The question was at which thickness of a film with (110) faces the band gap of BeO (P4_2/mnm) comes to 5.34 eV, within 0.02 eV. We answered it with PBEsol calculations in Quantum ESPRESSO. The accessible settings are restricted to 4.9, 8.2, 11.4 and 14.7 Å.

The starting point was 4.9 Å, which gave 5.09 eV. Starting at the limit of the range, the first run gave too low a value. The remaining settings all lie on one side of it. Of these, 11.4 Å comes next. Its run gives 5.45 eV. The target falls between the values at 4.9 Å and 11.4 Å. A run at the intermediate setting 8.2 Å gave 5.35 eV. This meets the tolerance. In total, the search required three runs.